**The pressure at which AlIn (R-3m) reaches a target density**

The question was at which pressure the density of AlIn (R-3m) comes to 5.510 g/cm³, within 0.040 g/cm³. We answered it with SevenNet-l3i5 calculations in SevenNet 0.13.0. Runs can be performed at 0, 2, 4 and 8 GPa, and at no other setting.

A first calculation at 8 GPa yielded 6.020 g/cm³. So far the result is too high. It is known that pressure raises the density. The search therefore moves to 4 GPa. There the value is 5.746 g/cm³.

A linear estimate from the last two runs places the target near 0.6 GPa. We used the nearest available setting, 0 GPa, and obtained 5.391 g/cm³. Drawing a straight line through the last two results gives about 1.3 GPa for the target. The closest setting available, 2 GPa, gave 5.583 g/cm³. The search ends without a suitable setting. The neighbouring settings 0 GPa and 2 GPa bracket the target of 5.510 g/cm³. Both results lie outside the tolerance. The nearer result is 5.583 g/cm³, obtained at 2 GPa. Linear interpolation places the target at about 1.2 GPa.